The task is to find the share of Te replaced by Se at which Te (P3_221) has a mean nearest-neighbour distance of 2.75 Å, within 0.02 Å. I use PBE+D3 calculations in CP2K for it. Keep in mind that the setup allows 0, 33.3, 66.7, 83.3 and 100 % and nothing else.

The first result, at 66.7 %, is 2.58 Å. The value lies below the target. To find the direction, I add a run at 100 %, which gives 2.45 Å.

A straight line through the last two results points to about 23 %. I run 33.3 %, the closest setting available, and it gives 2.75 Å. This meets the target 2.75 Å within the tolerance, so no further runs are needed.